Which of 8 crystals of space group I-4 has a density of 5.91 g/cm³, within 0.06 g/cm³? The density is calculated with PBEsol in the unnamed plane-wave code, one candidate at a time. Known values of the mean atomic mass for the candidates are listed here.

```
candidate   mean atomic mass (u)
Cu2ZnSnSe4                    78
Cu2ZnSnS4                     55
ZnCu2GeS4                     49
In2HgTe4                     134
CdGa2Te4                     109
CsLiWO4                       55
Al2CdS4                       42
CdIn2Te4                     122
```

Earlier results hold a useful trend for crystals of space group I-4. Their densities mostly rise with their mean atomic masses, so a higher mean atomic mass points to a higher density, and this guides the choice.

The first candidate is Cu2ZnSnSe4, with a density of 5.75 g/cm³.

The value falls short of the target. A crystal with a higher mean atomic mass is next, CdGa2Te4 with 109 u, and it gives 5.76 g/cm³.

Too low, so we move to a higher mean atomic mass. For CdIn2Te4, with 122 u, the result is 5.87 g/cm³.

The match is within the tolerance, so the search over crystals is complete.